Matching a target density within a set of crystals of the CsCl type

This search asks which of 9 crystals of the CsCl type reaches a density of 11.7 g/cm³, within 0.4 g/cm³. The density is computed for a single candidate at each step, with r2SCAN+D3(BJ) in GPAW.

Here are the candidates together with their known mean atomic mass.

| candidate | mean atomic mass (u) |
|---|---|
| SrMg | 56.0 |
| SrTl | 146.0 |
| GaAg | 88.8 |
| LiMg | 15.6 |
| LiCl | 21.2 |
| TlAg | 156.1 |
| CsI | 129.9 |
| CdAg | 110.1 |
| LiAu | 102.0 |

Among crystals of the CsCl type, a higher mean atomic mass has mostly gone with a higher density in earlier results, which helps us decide what to try. The search begins with CsI, which gives 4.5 g/cm³. Too low. We move to TlAg, whose mean atomic mass is higher at 156.1 u, and get 11.7 g/cm³. TlAg meets the target with 11.7 g/cm³, after two runs.